## A crystal with a prescribed effective hole mass from among crystals that contain chromium

Which of 9 crystals that contain chromium reaches an effective hole mass of 0.80 mₑ, within 0.10 mₑ? To answer this, I computed the effective hole mass of one candidate at a time with PBEsol in VASP 6.6.1. From earlier calculations, I compiled the band gap of all candidates, as listed below.

<table>
<tr><th>candidate</th><th>structure</th><th>band gap (eV)</th></tr>
<tr><td>MgCr4CdSe8</td><td>F-43m</td><td>0.43</td></tr>
<tr><td>MnCrCdO4</td><td>C2/c</td><td>0.56</td></tr>
<tr><td>KCrSbAsS7</td><td>P1</td><td>0.41</td></tr>
<tr><td>NaCrO2</td><td>R-3m</td><td>1.17</td></tr>
<tr><td>CaCrO4</td><td>I4_1/amd</td><td>2.23</td></tr>
<tr><td>Rb4CrS4</td><td>P-43m</td><td>0.52</td></tr>
<tr><td>TaNbCr2O8</td><td>Imm2</td><td>0.63</td></tr>
<tr><td>LaCrS3</td><td>R-3c</td><td>0.36</td></tr>
<tr><td>Li2CrCoO4</td><td>C2/m</td><td>0.66</td></tr>
</table>

The choice of candidates was guided by earlier results for crystals that contain chromium, in which a larger band gap was mostly accompanied by a larger effective hole mass.

The search opened with LaCrS3, which yielded 0.19 mₑ. With the result too low, I selected TaNbCr2O8, which has a larger band gap of 0.63 eV. It yielded 1.74 mₑ. Drawing a straight line through the two most recent points, I expect the target at a band gap of roughly 0.47 eV. I therefore calculated MgCr4CdSe8, whose band gap of 0.43 eV is the closest left, and obtained 1.68 mₑ. This is too high, so I turned to a crystal with a smaller band gap: KCrSbAsS7, whose band gap is 0.41 eV. It gave 1.63 mₑ. After four runs, the search ends without a match. The results so far, together with the rule that guided the search, place the wanted crystal at a band gap between 0.36 eV and 0.41 eV, yet none of the untried candidates falls in that interval. The closest value I obtained was 0.19 mₑ, for LaCrS3.